Selecting among crystals that contain lead by volume per atom

Calculations with PBEsol in the unnamed plane-wave code are used to find, among 10 crystals that contain lead, one whose volume per atom is 10.93 Å³ within 1.00 Å³. Candidates are taken one at a time. Each candidate is listed below together with its mean atomic mass, which is already known.

| candidate | mean atomic mass (u) |
|---|---|
| CsPbCl3 (cubic perovskite) | 89.3 |
| PbTiO3 (cubic perovskite) | 60.6 |
| PbSe (WC type) | 143.1 |
| CsPb2Br5 (I4/mcm) | 118.4 |
| CsPbF3 (cubic perovskite) | 79.4 |
| Ti4Hg3PbO12 (Im-3) | 59.6 |
| CsPbBr3 (cubic perovskite) | 116.0 |
| PbO (Cccm) | 111.6 |
| CsPbI3 (cubic perovskite) | 144.2 |
| CrPbO3 (cubic perovskite) | 61.4 |

Previous work on crystals that contain lead shows that a higher mean atomic mass usually goes with a larger volume per atom. Within crystals that contain lead, this serves as a guide when choosing which candidate to calculate.

The search starts with CsPbF3, which gives 22.32 Å³.

This is too high, so the next candidate has a lower mean atomic mass: PbTiO3, with 60.6 u. It gives 12.04 Å³.

Too high, so the search moves to a lower mean atomic mass. Ti4Hg3PbO12, at 59.6 u, yields 11.43 Å³.

This crystal matches the target within the tolerance and is the one sought.